We want to find the share of N replaced by P at which BN (wurtzite) has a Young's modulus of 647 GPa, to within 50 GPa. The calculations use PET-OMAD-S in UPET 0.3.1. Only the settings 0, 25, 50, 75 and 100 % can actually be computed here.

Starting at 100 %, we obtain 322 GPa. We started at the edge of the range and landed too low. From here the search can only go one way, so we try 75 %. This gives 346 GPa. That step went the right way but not far enough, so we go further, to 50 %. It gives 422 GPa. Closer, but short of the target, so the next run is at 0 %, a bit further. Result: 813 GPa. From a linear estimate, the target should lie near 21 %. The closest setting available is 25 %, giving 544 GPa. No setting works here. The settings 0 % and 25 % are neighbours, and the target 647 GPa falls between their results without either being close enough. The best we can do is 25 %, at 544 GPa. Interpolating linearly, the target would be hit at about 15 %.